At which share of Zn replaced by Mg does the mean nearest-neighbour distance of Zn6TeSe3S2 (Pm) reach 2.3964 Å, within 0.0060 Å? Calculations with r2SCAN in VASP answer this. We can compute the crystal only at 0, 16.7, 50, 83.3 and 100 %.

Starting at 50 %, we get 2.4442 Å. That is too high, and one run does not show which way to go, so we try 83.3 %. It gives 2.4859 Å.

Drawing a straight line through the two latest points puts the target near 12 %. At 16.7 %, the nearest setting we can use, the value is 2.4133 Å. A straight line through the last two runs reaches the target at about 1 %. The nearest available setting is 0 %, and it gives 2.3985 Å. This result lies close enough to the target of 2.3964 Å, and the search ends after four runs.

The table below lists every run described above, in the order we carried them out.

| share replaced (%) | mean nearest-neighbour distance (Å) |
|---|---|
| 50 | 2.4442 |
| 83.3 | 2.4859 |
| 16.7 | 2.4133 |
| 0 | 2.3985 |